Among 14 crystals that contain arsenic, the aim is to find a crystal with a minimum direct gap of 1.555 eV, within 0.100 eV. Each candidate is calculated in turn, using LDA in SIESTA. Structural relaxation was carried out earlier with PBEsol, and the relaxed structures served as input for these calculations.

The mean atomic mass of every candidate is already known and is listed in the table below.

```
candidate,mean atomic mass (u)
Ba5As3H (P6_3/mcm),101.38
PtAs2 (Pa-3),114.97
B2SbAs (R3m),54.58
Al2InSbAs2 (I-4m2),73.40
Al3Ga4As7 (R3m),63.16
Al5As4P (I-4m2),46.56
Al2In3SbAs4 (Cm),81.99
Na6AsPO8 (P23),23.24
Al2GaAs3 (P3m1),58.08
Al2AsP (P-4m2),39.96
Al2SbAs (R3m),62.66
Mg2As2O7 (C2/m),28.22
Al4AsP3 (Pm),34.47
Zn2As2O7 (C2/m),35.69
```

In earlier results for crystals that contain arsenic, crystals whose mean atomic mass is higher mostly have a minimum direct gap that is smaller, which serves as a guide for the selection.

The search starts with Zn2As2O7, and the calculation gives 2.193 eV. This is too high, so the next candidate should have a higher mean atomic mass. The choice is B2SbAs, whose mean atomic mass is 54.58 u, and it gives 1.606 eV. This crystal is therefore the one the search was looking for, and the search ends after two runs.